The target is a mean nearest-neighbour distance of 2.317 Å for Co3MoSi3Ge (R3), to within 0.001 Å. The setting varied is pressure, and each run uses PBEsol in VASP 6.6.1. The data cover the settings 0, 2, 4 and 6 GPa and no others.

At 0 GPa, the starting point, the result is 2.325 Å. The value so far is too high. Since pressure usually brings the atoms closer together, the next setting is 2 GPa, on the side this points to. It gives 2.321 Å. The last two runs, joined by a straight line, point to roughly 4.0 GPa. 4 GPa is the closest setting available and yields 2.317 Å. That result meets the target of 2.317 Å within the tolerance, so no further runs are needed.